Calculations with r2SCAN+D4 in the unnamed plane-wave code were run one candidate at a time to find which of 12 crystals of space group Cm had a density of 6.375 g/cm³, within 0.100 g/cm³.

The following table lists the mean atomic mass, already known for each candidate.

| candidate | mean atomic mass (u) |
|---|---|
| Al6SbAs3P2 | 47.5 |
| Zn2AlAgSO3 | 43.2 |
| Al2InBi2As | 110.3 |
| Al2GaTl3TeSe5 | 104.9 |
| Ga3Tl3TeSe5 | 112.1 |
| Al2InAsP2 | 50.9 |
| AlGa2InO6 | 37.7 |
| AlGaIn2O6 | 42.2 |
| Cd3Hg3Te3Se2S | 126.0 |
| CdBrCl | 75.9 |
| AgSi2P3 | 42.8 |
| GaIn2As2P | 80.0 |

The choice of the next candidate followed earlier results for crystals of space group Cm, in which a higher mean atomic mass was mostly accompanied by a higher density.

The search began with AlGa2InO6. Its density was calculated as 5.723 g/cm³.

That was too low, so a crystal with a higher mean atomic mass came next: Al2InAsP2, whose mean atomic mass was 50.9 u. It gave 3.731 g/cm³.

With Al2InAsP2, the result moved away from the target although the rule of thumb suggested otherwise, so the mean atomic mass was not the only factor at work. The search continued. With the result too low, we chose Ga3Tl3TeSe5, whose mean atomic mass of 112.1 u was higher. Its calculation gave 6.444 g/cm³.

With this result close enough to 6.375 g/cm³, the search among the crystals was complete.